The question addressed here is which biaxial strain in the (0001) plane yields a Fermi velocity of 5.025 ×10⁵ m/s for HfMoN2 (P-6m2), within 0.030 ×10⁵ m/s. It is answered by PBE calculations in the unnamed code. Runs can be carried out at -4.5, -3, -1.5 and 0 % and at no other settings.

At 0 %, a value of 4.426 ×10⁵ m/s is obtained. A value that was too low was obtained at the extreme setting used first, so that only one side of the range was left to be searched. The calculation with -3 % gave 4.635 ×10⁵ m/s. Although the last step was in the correct direction, it was too small. A run at -4.5 %, further along, yields 5.033 ×10⁵ m/s. This is within the tolerance of the target, 5.025 ×10⁵ m/s, and the search was ended after three runs. Interpolating between the results, a value of exactly 5.025 ×10⁵ m/s corresponds to a setting of approximately -4.47 %.